Objective: a volume per atom of 24.2 Å³ ± 0.3 Å³ among 12 crystals that contain arsenic. Method: MS2 in GPAW, one candidate per run. The known mean atomic mass of each candidate is listed below.

```
candidate	structure	mean atomic mass (u)
AlGaAsP	Pmm2	50.65
AlIn3As3P	P3m1	78.40
Al2GaAs2P	Imm2	50.75
YAs	rock salt	81.91
BeGeAs2	I-42d	57.87
AlB2AsP2	P3m1	30.91
Al2AsP	R3m	39.96
Ga4SbAs3	P-43m	78.18
Ga3In3As5N	Pm	78.52
AlAs	wurtzite	50.95
In3As2P	P3m1	87.55
BaAuAs	P-6m2	136.41
```

In earlier results for crystals that contain arsenic, mean atomic masses and volumes per atom mostly moved in the same direction: a higher mean atomic mass, a larger volume per atom. This trend guides the selection here.

The search begins with BeGeAs2, for which the result is 19.7 Å³.

This is too low, so a crystal with a higher mean atomic mass is next: In3As2P, with 87.55 u. It gives 27.3 Å³.

Linear estimate from the last two points: mean atomic mass about 75.44 u. The closest remaining candidate is Ga4SbAs3, at 78.18 u, which yields 24.3 Å³.

This is the crystal that was looked for, and the search ends.